**Matching a required minimum direct gap within crystals of space group P-3m1 that contain phosphorus**

This entry searches 8 crystals of space group P-3m1 that contain phosphorus for a minimum direct gap of 0.889 eV within 0.040 eV, calculating one candidate at a time by PBE in FLEUR MaX-R8.1. The structures used here had been relaxed beforehand with PBEsol, not with the method of the calculations themselves. The table below gives the known mean atomic mass of all candidates.

```
candidate,mean atomic mass (u)
BaMg2P2,49.6
SrCd2P2,74.9
Mg3P2,27.0
CaCd2P2,65.4
MgBe2P2,20.9
CaZn2P2,46.6
CaBe2P2,24.0
BaCd2P2,84.8
```

Earlier results for crystals of space group P-3m1 that contain phosphorus show that those with a higher mean atomic mass mostly have a smaller minimum direct gap, and I use this to guide the choice.

1. The first candidate is CaZn2P2, and its minimum direct gap comes out as 1.095 eV.
2. That is too high, so I turn to a crystal with a higher mean atomic mass: BaMg2P2, whose mean atomic mass is 49.6 u. It gives 1.795 eV.
3. The result for BaMg2P2 moved away from the target, against the rule of thumb, so mean atomic mass is not all that counts. I continue the search. To bring the value down I take BaCd2P2, whose mean atomic mass of 84.8 u is higher. It yields 0.921 eV.

With this result the crystal matches the target, and I stop.